**Locating the strain along [010] under uniaxial stress that yields the required band gap in LuYSi2O7 (C2)**

To find the strain along [010] under uniaxial stress giving LuYSi2O7 (C2) a band gap of 4.80 eV (tolerance 0.01 eV), a series of PBEsol calculations was carried out in VASP. The settings open to calculation are limited to 0, +0.75, +1.5 and +2.25 %.

Starting at 0 %, the result is 4.83 eV. A value above the target from the first run, taken at an end of the range, leaves only one direction open. Next in that direction is +0.75 %, with a result of 4.80 eV. That is close enough to the target of 4.80 eV, and the search stops after two runs.